# Finding the share of Ir replaced by Co at which Ir (fcc) reaches a target Young's modulus

We want to know at which share of Ir replaced by Co the Young's modulus of Ir (fcc) comes to 317.51 GPa, allowing 20.00 GPa either way. PBEsol calculations in GPAW will tell us. Keep in mind that runs exist for 0, 25, 50, 75 and 100 % only.

Our first run is at 50 %. The result is 477.68 GPa. Too high so far. Since one run says nothing about the direction, we add a run at 75 %. It gives 368.38 GPa.

The last step went the right way but not far enough, so we go on to 100 %. It gives 289.08 GPa. No setting reaches the target. The neighbouring settings 75 % and 100 % give results on either side of 317.51 GPa, but neither is within the tolerance. The closest is 100 %, with 289.08 GPa. A straight line between the two results reaches 317.51 GPa at about 91 %.